This entry records the search for the pressure at which the lattice parameter a of Tc (hcp) reaches 2.7321 Å, within 0.0030 Å. Each run is a PBE calculation performed in SIESTA. Calculations are available only at the following settings: 0, 5, 10 and 20 GPa.

At 0 GPa, the initial calculation yields 2.7604 Å. So far the result is too high. It is known that pressure usually shortens the lattice parameters. The search therefore moves to 10 GPa, which yields 2.7302 Å. The deviation from the target is within the tolerance, and the search stops here. If the runs are interpolated, a value of precisely 2.7321 Å corresponds to a setting of approximately 9.37 GPa.